### The effective electron mass of crystals of space group P-43m and the selection of a candidate

Calculations with PBEsol in GPAW are used, one candidate at a time, to find which of 17 crystals of space group P-43m has an effective electron mass of 0.40 mₑ to within 0.06 mₑ.

Values of the band gap, known from earlier calculations, are collected below for all candidates.

| candidate | band gap (eV) |
|---|---|
| VCu3S4 | 1.0 |
| Na7LiSe4 | 2.1 |
| Hf4Ni4GeSn3 | 0.4 |
| Ti4PdPt3Sn4 | 0.7 |
| Mg3CdO4 | 2.0 |
| Cu4Br3Cl | 0.4 |
| Mg4GeBr4 | 0.6 |
| Zr3HfSe8 | 0.4 |
| Ca4H3F5 | 4.7 |
| CaLi3GaTe4 | 0.6 |
| AlB3As4 | 0.8 |
| Tl4SnS4 | 0.9 |
| Zr3HfPt4Ge4 | 1.2 |
| Cu4SeO | 1.1 |
| TaCu3Se4 | 1.5 |
| Al4Sb3As | 0.8 |
| Li4Mg4BiAs3 | 0.6 |

Within crystals of space group P-43m, earlier results show that the effective electron mass is mostly larger where the band gap is larger. This tendency guides the selection.

With AlB3As4 as the first candidate, the result is 0.24 mₑ. To bring the value up, the next candidate is Cu4SeO, whose band gap is larger at 1.1 eV. The result is 0.51 mₑ. From a straight line through the last two points, a band gap of about 1.0 eV should meet the target. The nearest candidate left is VCu3S4, at 1.0 eV, giving 1.66 mₑ. Contrary to expectation, the value for VCu3S4 moves away from the target. Clearly band gap is not the only factor, and the search continues. Next comes Tl4SnS4, chosen for its smaller band gap of 0.9 eV because the last result was too high, and it yields 0.37 mₑ. The tolerance is satisfied, which identifies this crystal as the one the search was looking for.